**Search over pressure for a target lattice parameter c of Be (hcp)**

At which pressure does the lattice parameter c of Be (hcp) reach 3.5464 Å, within 0.0060 Å? Calculations with PBEsol in GPAW are used to find it. The choice of setting is restricted to 0, 4, 8, 12 and 16 GPa.

Starting at 0 GPa gives 3.5783 Å. The current value is too high. Since pressure usually shortens the lattice parameters, the next run uses 8 GPa, which gives 3.5144 Å. The last two results, joined by a straight line, reach the target at about 4.0 GPa. At 4 GPa, the nearest available setting, the result is 3.5448 Å. This is within the tolerance, and the search ends after three runs.

All runs described above are listed below in the order in which they were made.

| pressure (GPa) | c (Å) |
|---|---|
| 0 | 3.5783 |
| 8 | 3.5144 |
| 4 | 3.5448 |